Which of the crystals that contain rubidium has the wanted volume per atom?

This section looks for a crystal among 11 crystals that contain rubidium whose volume per atom is 32.43 Å³, give or take 0.90 Å³. Candidates are calculated one by one with r2SCAN in the unnamed code.

Each candidate's mean atomic mass is known in advance, as the following table shows.

```json
[
  {"candidate": "RbH (rock salt)", "mean atomic mass (u)": 43},
  {"candidate": "RbZnF3 (cubic perovskite)", "mean atomic mass (u)": 42},
  {"candidate": "Cs2RbInF6 (Fm-3m)", "mean atomic mass (u)": 58},
  {"candidate": "RbMgCl3 (P6_3/mmc)", "mean atomic mass (u)": 43},
  {"candidate": "Rb2KTa2NbO9 (P3m1)", "mean atomic mass (u)": 54},
  {"candidate": "RbAuTe2 (P6_3/mmc)", "mean atomic mass (u)": 134},
  {"candidate": "RbBr (CsCl type)", "mean atomic mass (u)": 83},
  {"candidate": "RbLaSeO (Pmm2)", "mean atomic mass (u)": 80},
  {"candidate": "Rb2O (antifluorite)", "mean atomic mass (u)": 62},
  {"candidate": "RbZn2AsSe (I-4m2)", "mean atomic mass (u)": 74},
  {"candidate": "Cs2Rb3KBr6 (Cmmm)", "mean atomic mass (u)": 87}
]
```

Earlier results for crystals that contain rubidium show that those with a higher mean atomic mass mostly have a larger volume per atom, which helps guide the choice here. We begin with RbBr, whose volume per atom comes out as 35.17 Å³. Too high, so a lower mean atomic mass is called for. The next choice is RbZn2AsSe, at 74 u, and it yields 28.45 Å³. A linear estimate from the last two results points to a mean atomic mass near 79 u. The nearest remaining candidate is RbLaSeO, at 80 u, which yields 32.15 Å³. So this crystal is the one sought, found in three runs.